## Search over biaxial strain in the (001) plane for a wanted mean nearest-neighbour distance in BaHf2PbO6 (P4/mmm)

For BaHf2PbO6 (P4/mmm), find the biaxial strain in the (001) plane that gives a mean nearest-neighbour distance of 2.2086 Å, within 0.0020 Å. Method PBEsol, program VASP 6.6.1. Runs are possible only at -2.4, -1.6, -0.8 and 0 %.

At -0.8 % the result is 2.2213 Å. The result so far is too high, and stretching a crystal usually moves its atoms apart. -1.6 % is therefore next and gives 2.2085 Å. The target of 2.2086 Å is met within tolerance, so the search stops here. For exactly 2.2086 Å, interpolation between runs gives about -1.594 %.